Strain along [110] under uniaxial stress required for a target uniaxial stress of HgRu2Si (P4/mmm)

Calculations with PET-MAD-S 1.6 in UPET determine the strain along [110] under uniaxial stress at which the uniaxial stress of HgRu2Si (P4/mmm) comes to 4.526 GPa, within 0.400 GPa. Settings other than -2.4, -1.2, +1.2 and +2.4 % are not available.

The search begins at -1.2 %, giving -2.119 GPa.

The value so far is too low. Since more stretching needs more tensile stress, the next setting is +2.4 %, which gives 4.558 GPa.

The target 4.526 GPa is met within the tolerance, which ends the search after two runs.